Among 13 crystals of space group P321, I wanted one with a density of 5.990 g/cm³, to within 0.300 g/cm³. The density was calculated with PBEsol in VASP for one candidate at a time. The candidates, with their known mean atomic mass:

```
candidate    mean atomic mass (u)
ZrHfO2                      75.43
TaNbN2                      75.47
LiCu2H6                     15.56
Zr3Hf3O2                   105.14
NbAl10W                     45.55
CaH12Br2O6                  14.67
LiAg2H6                     25.41
Mg4Ta2O9                    40.21
HfCrO2                      65.62
LiAu2H6                     45.21
Co7Rh3Ru2                   76.95
Co3Ni3N2                    47.61
Ta5NbFe2S12                 74.70
```

In earlier results for crystals of space group P321, the density is mostly higher when the mean atomic mass is higher. This trend guides the choice. For ZrHfO2, the first one I calculated, the density is 10.133 g/cm³. To bring the value down I chose Mg4Ta2O9, with a lower mean atomic mass (40.21 u). It gives 5.962 g/cm³. This crystal is the match, and the search is finished after two runs.